### Screening crystals of three elements for a given minimum direct gap

Here 15 crystals of three elements are screened for a minimum direct gap of 1.19 eV, within 0.10 eV. The minimum direct gap of each candidate is computed separately with PBEsol+D3(BJ) in VASP. The geometries used here come from an earlier relaxation with r2SCAN+D3(BJ).

For all candidates, the mean atomic mass is known in advance. It is listed in the following table.

| candidate | structure | mean atomic mass (u) |
|---|---|---|
| H16Se2C11 | P-1 | 10.56 |
| Sn2SeS3 | C2/m | 68.76 |
| ZnH6C2 | P2_1/c | 10.61 |
| H2C7S6 | P-1 | 18.56 |
| In2TeSe | Pmn2_1 | 109.05 |
| GaInSe2 | P3m1 | 85.62 |
| Ga5InTe6 | Cm | 102.42 |
| Bi2Sb4Te9 | Cm | 136.89 |
| H16C11O2 | P-1 | 6.22 |
| Al3Ga5Se8 | P3m1 | 66.33 |
| H16C11S2 | P-1 | 7.32 |
| Te2H16C11 | P-1 | 13.91 |
| H3C4S | P2_1/c | 10.39 |
| Ge2CO2 | I-4m2 | 37.85 |
| GaIn3Te4 | Pm | 115.57 |

The choice of candidates rests on earlier results for crystals of three elements. In these, the minimum direct gap is mostly smaller where the mean atomic mass is higher.

The search starts with ZnH6C2, which gives 4.42 eV. Since the result is too high, Bi2Sb4Te9 is chosen next for its higher mean atomic mass of 136.89 u. It yields 0.18 eV. Line through the last two results: mean atomic mass ≈ 106.81 u. Nearest candidate left is In2TeSe at 109.05 u. It gives 0.23 eV. Since the result is too low, Sn2SeS3 is chosen next for its lower mean atomic mass of 68.76 u. It yields 1.11 eV. The target was 1.19 eV, and this result lies within the tolerance. This crystal is therefore the one that was sought.